Tuning the volume per atom of Nb3Au (Pm-3n) by strain along [111] under uniaxial stress

Question: at which strain along [111] under uniaxial stress does the volume per atom of Nb3Au (Pm-3n) reach 17.674 Å³, within 0.005 Å³? The answer is obtained from r2SCAN calculations in VASP. Calculations are available only at -3, -2, -1 and 0 %.

An initial calculation at 0 % gives 17.711 Å³.

The result is too high. The next setting, -1 %, was taken on the side indicated by the fact that stretching a crystal usually gives it more volume. It gave 17.675 Å³. This is within the tolerance of the target, and the search ends.